Calculations with HSE06@PBE in GPAW 26.7.0 are used to find the biaxial strain in the (001) plane at which the band gap of CaH2CClO3 (C2/m) equals 5.20 eV to within 0.01 eV. Before these calculations, all structures were relaxed with r2SCAN. Within this work, runs are possible at -2, -1, 0, +1 and +2 % and at no other settings.

The first run, at 0 %, gives 5.27 eV. Since the value is too high and one run alone cannot show the direction, a second run follows at -1 %, giving 5.20 eV. With this value inside the tolerance, the search is complete after two runs.